Calculations with MACE-MPA-0 in MACE are used to search 12 crystals that contain sodium. The target is a Young's modulus of 29.64 GPa, with a tolerance of 6.00 GPa. One candidate is calculated at a time. For each candidate, the volume per atom has already been calculated. We collect these values here.

| candidate | structure | volume per atom (Å³) |
|---|---|---|
| Na6CdSn2 | C2/m | 29.637 |
| Na3CuCl4 | P-43m | 27.776 |
| Na2MgSeS | I2_12_12_1 | 27.249 |
| NaLaSn2O6 | P4/mmm | 13.591 |
| Na2NbBiO6 | R-3 | 13.092 |
| NaPb | P4/mmm | 29.196 |
| NaLiTi2O4 | C2/m | 10.288 |
| BaNa2S2 | P-3m1 | 27.712 |
| NaGaSiGeO6 | C2 | 11.472 |
| CsNaCd8Sb6 | Pmmm | 32.092 |
| Na2LiSbO4 | P-6m2 | 13.417 |
| Na5In3O4 | Cmmm | 17.480 |

Earlier results suggest a rule that holds for crystals that contain sodium. Where the volume per atom is larger, the Young's modulus is mostly lower. We follow this rule in choosing candidates. We begin with Na2LiSbO4. The result is 41.98 GPa. The result lies above the target. We therefore turn to a crystal with a larger volume per atom: Na5In3O4, at 17.480 Å³. Its value is 68.53 GPa. The result for Na5In3O4 moved away from the target, against the rule of thumb. The volume per atom is not all that counts. The search continues. Since the value exceeds the target, we turn to a crystal with a larger volume per atom, Na2MgSeS (27.249 Å³). Its result is 32.57 GPa. The search is complete after three runs. This is the crystal sought.